The aim is the pressure that brings the mean nearest-neighbour distance of Mg2CdSn5O8 (Pm) to 2.0772 Å within 0.0020 Å. The calculations use r2SCAN+D3(BJ) in VASP. Calculations are available only at 0, 2, 4 and 6 GPa.

A first run at 4 GPa returns 2.0744 Å.

The value so far is too low. Since pressure usually brings the atoms closer together, the next run used 2 GPa, which gave 2.0822 Å.

Between 2 GPa and 4 GPa, two adjacent settings, the result passes through 2.0772 Å without either run falling within the tolerance. The search thus ends without a match. The nearest result, 2.0744 Å, belongs to 4 GPa, and interpolation places the target at about 3.3 GPa.